### Finding the right strain along [0001] under uniaxial stress for a chosen minimum direct gap in Al2O3 (R-3c)

We look for the strain along [0001] under uniaxial stress that gives Al2O3 (R-3c) a minimum direct gap of 7.867 eV, within 0.005 eV. Each run is an HSE06@PBE calculation in GPAW 26.7.0. These calculations start from structures that were already relaxed with PBEsol. Runs were possible at a fixed set of settings only. These were -3, -2, -1 and 0 %.

At 0 %, the calculation gives 7.978 eV. With −2 %, the value is 7.916 eV. This setting comes next because the first run, at one end of the range, gave a value that was too high. Only one side was left to try. Fitting a straight line to the last two runs gives about −3.6 %. So the next run is at −3 %. It gives 7.870 eV. This is close enough to the target of 7.867 eV. The search stops after three runs.